The pressure is varied until the entropy at 298 K of LiCl (rock salt) equals 26.3 J/(K·mol of atoms) to within 0.3 J/(K·mol of atoms). Each run is a calculation with PBEsol in VASP 6.6.1. Calculations are available only at the following settings: 0, 2.5, 5 and 7.5 GPa.

The first run, at 0 GPa, gives 28.7 J/(K·mol of atoms). At the extreme setting used first, the computed value is too high. The remaining settings lie on a single side, and 5 GPa is taken next. It gives 24.5 J/(K·mol of atoms). A straight line through the last two runs reaches the target at about 2.9 GPa. The nearest available setting is 2.5 GPa, which gives 26.3 J/(K·mol of atoms). This is sufficiently close to 26.3 J/(K·mol of atoms), and the search concludes at this point.